In this exercise, the biaxial strain in the (0001) plane is varied until the density of ZrNb2SnS8 (P3m1) equals 4.357 g/cm³ within 0.010 g/cm³. The values are calculated with PBE+D3(BJ) using the unnamed plane-wave code. Runs may be carried out at -1.6, -0.8, 0, +0.8 and +1.6 %, and at no other settings.

The calculation at -1.6 %, our starting point, gives 4.577 g/cm³. Because stretching a crystal usually lowers its density, a result that is too high tells us on which side of the current setting to look. The next run uses 0 % and yields 4.463 g/cm³.

A straight line through the last two runs reaches the target at about +1.49 %. The nearest available setting is +1.6 %, which gives 4.356 g/cm³. The result is within the tolerance, so the target of 4.357 g/cm³ is met and no further runs are needed.